Our goal: tune the biaxial strain in the (001) plane until the volume per atom of ScInSiGeO7 (P1) comes to 12.367 Å³, to within 0.030 Å³. Each run is a PBEsol calculation done in the unnamed plane-wave code. The list of possible settings is short: -2.4, -1.2, 0, +1.2 and +2.4 %. Nothing outside that list can be run.

A first run at 0 % gives 12.204 Å³. The result is too low. It helps to recall that stretching a crystal usually gives it more volume. Following that, we try +1.2 %, which gives 12.352 Å³. This is close enough to 12.367 Å³, and we can stop after two runs.